Which thickness of a film with (110) faces gives Al2Cu (Immm) a work function of 4.329 eV? A deviation of up to 0.010 eV is accepted. The work function is calculated with LDA in CP2K 2026.2. The geometries come from an earlier relaxation with PBE. Only 4.5, 6.8, 9 and 11.3 Å are open to calculation.

The first run, at 11.3 Å, gives 4.194 eV. The result is too low, and the first run sat at the edge of the range. So only one direction is left. Running 6.8 Å gives 4.332 eV. The target is 4.329 eV, and this result lies within the tolerance. We stop here.